**The strain along [001] under uniaxial stress needed for a chosen volume per atom in Ba2ZrTiO6 (P4/mmm)**

The question is at which strain along [001] under uniaxial stress the volume per atom of Ba2ZrTiO6 (P4/mmm) reaches 13.99 Å³, within 0.01 Å³. We answer it with rigid-ion Morse calculations in LAMMPS. The settings we can actually compute are 0, +1, +2 and +3 %, and no others.

The first calculation is at 0 %, and it gives 13.85 Å³. The current value is too low, and stretching a crystal usually gives it more volume. So the next run uses +1 %. The result is 13.92 Å³. Drawing a line through the last two points puts the target near +2.0 %. We take +2 %, the closest option, and get 13.99 Å³. That is within the tolerance, so the search stops here.